Our goal here is a mean nearest-neighbour distance of 1.8690 Å for AlInCu2O4 (Imm2), within 0.0020 Å. We vary the biaxial strain in the (100) plane and calculate each setting with SevenNet-l3i5+D3(BJ) in SevenNet 0.13.0. The runs are limited to -3, -2, -1 and 0 %, and nothing in between.

The first run, at 0 %, gives 1.8969 Å. Right now we are too high. Here the physics helps: stretching a crystal usually moves its atoms apart. That points us to −2 %, which gives 1.8686 Å. We now hit 1.8690 Å within the tolerance, which finishes the search after two runs.